I looked for the strain along [1-100] under uniaxial stress at which the transverse strain of ZnO (wurtzite) hits −0.24 % (tolerance 0.06 %), using PBE in the unnamed code. Runs are only available at -1.6, -0.8, +0.8 and +1.6 %.

At −1.6 % the result is 0.56 %. So far the result is too high. Because a crystal that is stretched in one direction usually shrinks across it, the setting moves to +0.8 %, which gives −0.28 %. This is within the tolerance, and the search is done. Between the runs, exactly −0.24 % corresponds to about +0.686 % by interpolation.